Among 12 films with (101) faces, the aim is to find a crystal with an ionisation energy of 5.1 eV, within 0.2 eV. The calculations use r2SCAN in the unnamed plane-wave code and treat one candidate at a time. Earlier calculations provide the mean nearest-neighbour distance for every candidate, as listed in the table.

```
candidate       crystal structure    film  mean nearest-neighbour distance (Å)
SrAlGaSe4(101)             P4/nbm   9.6 Å                               2.4510
CaWO4(101)                 I4_1/a   4.7 Å                               1.8525
Sr3Al2O6(101)              I4/mmm   3.7 Å                               1.9898
BiVO4(101)                 I4_1/a   9.3 Å                               1.7871
MgTaNbO6(101)             P-42_1m   8.4 Å                               1.8958
CaMoO4(101)                I4_1/a   4.7 Å                               1.8452
GdNbO4(101)                I4_1/a   9.4 Å                               1.9355
CO2(101)                 P4_12_12   9.9 Å                               1.2992
LiCuS(101)               P4_2/mmc   9.5 Å                               2.3364
Mg4SiGe(101)               P4/mmm   7.2 Å                               2.7087
Bi2TeO2(101)               I4/mmm  11.4 Å                               2.3887
LaZnPO(101)                P4/nmm   3.6 Å                               2.2833
```

Since earlier results for films with (101) faces show that those with a larger mean nearest-neighbour distance mostly have a lower ionisation energy, the mean nearest-neighbour distance of each candidate offered a guide to where its ionisation energy would lie.

Starting with GdNbO4(101), the calculation gives 5.7 eV. The result lies above the target. The next candidate therefore has a larger mean nearest-neighbour distance: Sr3Al2O6(101), at 1.9898 Å, which gives 5.0 eV. This is the crystal sought, since its result meets the target of 5.1 eV.